# LaAs (rock salt): strain along [110] under uniaxial stress needed for a given volume per atom

For LaAs (rock salt), the question is which strain along [110] under uniaxial stress gives a volume per atom of 30.06 Å³ within 0.01 Å³. Each run is a MACE-MPA-0 calculation in MACE 0.3.16. Calculations are available only at 0, +0.5, +1 and +1.5 %.

Starting at 0 %, the run gives 29.84 Å³.

The current result is too low, and stretching a crystal usually gives it more volume. The search therefore moves to +0.5 %. This gives 29.91 Å³.

A straight line through the last two runs reaches the target at about +1.57 %. The nearest available setting, +1.5 %, gives 30.06 Å³.

This satisfies the tolerance. No more settings are tried.